We searched for the biaxial strain in the (11-20) plane that brings the density of Co5Pd (P-6m2) to 9.463 g/cm³ within 0.030 g/cm³, calculating each setting with PBE in VASP. The available runs are restricted to -2.4, -1.2, 0, +1.2 and +2.4 %, and intermediate settings were not computed.

The search began at -2.4 %, where the value is 9.701 g/cm³.

So far the result is too high. Because stretching a crystal usually lowers its density, the search continued with -1.2 % and obtained 9.591 g/cm³.

By a linear estimate from the last two results the target lies near +0.2 %, so the next run was at 0 %, the closest available, giving 9.463 g/cm³.

The target, 9.463 g/cm³, is thus reached within the tolerance after three runs, and the search ends.